# Finding the share of Cd replaced by Mg at which CdO (zinc blende) reaches a target band gap

The band gap of CdO (zinc blende) depends on the share of Cd replaced by Mg. Using PBEsol in VASP, we search for the setting that brings it to 1.1 eV, within 0.2 eV. Only the settings 0, 25, 50, 75 and 100 % can be used in the calculations.

The first run, at 25 %, gives 0.4 eV. The value is below the target, and one run alone does not indicate the direction of change. A second run at 50 % gives 1.0 eV. This agrees with the target of 1.1 eV within the tolerance, which concludes the search after two runs.